For ZrB2 (P6/mmm), the pressure giving a product of resistivity and mean free path of 22.59 ×10⁻¹⁶ Ω m², to within 0.04 ×10⁻¹⁶ Ω m², was sought through a series of calculations with PBEsol in the unnamed code. At no setting other than 0, 2.5, 5 and 10 GPa was a run possible.

The search began at 0 GPa, where the calculation gave 22.76 ×10⁻¹⁶ Ω m². At the outermost setting, the first run had returned a value above the target. The search continued on the one remaining side with 5 GPa, which gave 22.36 ×10⁻¹⁶ Ω m². From the last two runs, a linear estimate placed the target at roughly 2.1 GPa. The nearest setting available was 2.5 GPa, which gave 22.56 ×10⁻¹⁶ Ω m². This lay within the tolerance, and no further settings were tried.